# Which strain along [001] under uniaxial stress gives TaWMo2S8 (Pmm2) the wanted density

Target: a density of 6.32 g/cm³ ± 0.01 g/cm³ for TaWMo2S8 (Pmm2), by adjusting the strain along [001] under uniaxial stress. Calculations: PBE+D3(BJ), VASP. Only the settings -1.6, -0.8, 0, +0.8 and +1.6 % are available for runs.

A first run at +0.8 % yields 6.36 g/cm³.
So far the result is too high. It is known that stretching a crystal usually lowers its density, so +1.6 % is the next setting to try. It gives 6.32 g/cm³.
With this result inside the tolerance, the search is complete.